**Finding the pressure at which AlN (wurtzite) reaches the wanted band gap**

At which pressure does the band gap of AlN (wurtzite) come to 4.422 eV, within 0.010 eV? We answer this with PBE calculations in FLEUR. Relaxation of the structures was done earlier, with PBEsol. At present, runs can be done only at 0, 1.5, 3, 4.5 and 6 GPa.

At 0 GPa, the first run gives 4.184 eV. Result of the first run: too low, at the end of the range of settings. The search therefore continues on the one remaining side, with 3 GPa, which gives 4.304 eV. A linear estimate from the last two runs puts the target near 5.9 GPa. We run at 6 GPa, the closest available setting, and get 4.418 eV. This is within tolerance of the target, so the search ends.